### Picking from films that contain scandium a crystal with the right density of states near the Fermi level

To find a crystal with a density of states near the Fermi level of 0.42 states/eV per atom (within 0.03 states/eV per atom) among 12 films that contain scandium, I ran PBEsol calculations in GPAW, one candidate after another.

Earlier calculations already give us the mean nearest-neighbour distance for every candidate, listed here:

```
candidate        crystal structure                     film  mean nearest-neighbour distance (Å)
ScP(001)                 rock salt                   15.8 Å                                2.600
LuScPt3Si2(010)                  –   9 Å, Lu at the surface                                2.531
ScSe(001)                rock salt                   10.8 Å                                2.682
ScAg(110)                CsCl type                   12.0 Å                                2.858
ScVGe4(110)                   F222                    4.3 Å                                2.571
ScZnAg2(110)                     –  10 Å, Zn at the surface                                2.765
LiSc2Pt(110)               Heusler                    6.9 Å                                2.771
ScHfSi(11-20)             P6_3/mmc                    9.3 Å                                2.801
BaScGa8(010)                  C2/m                    9.2 Å                                2.672
ScCu(010)                     Cmcm                   14.8 Å                                2.645
ScGe(001)                     Cmcm                    5.6 Å                                2.661
Li2ScAg2(110)                 C2/m                    3.5 Å                                2.629
```

For films that contain scandium, previous results suggest that where the mean nearest-neighbour distance is larger, the density of states near the Fermi level is mostly higher too. I let that guide the search.

For ScHfSi(11-20), the first candidate, the density of states near the Fermi level came out as 1.17 states/eV per atom. Too high, so I moved to a crystal with a smaller mean nearest-neighbour distance, namely ScP(001) (2.600 Å), which gave 0.13 states/eV per atom. Drawing a straight line through the two latest results gives about 2.656 Å for the mean nearest-neighbour distance. ScGe(001), at 2.661 Å, is the nearest of the remaining crystals, and its result was 1.04 states/eV per atom. A linear estimate from the last two points suggests a mean nearest-neighbour distance of roughly 2.619 Å. The closest remaining candidate is Li2ScAg2(110) at 2.629 Å, which gave 0.78 states/eV per atom. I've come to the end of the search without finding a match. Going by the results so far and the rule we've been searching by, the crystal we want should have a mean nearest-neighbour distance between 2.600 Å and 2.629 Å, but none of the candidates I haven't yet tried falls in that range. Over four runs in all, the nearest I got was ScP(001), at 0.13 states/eV per atom.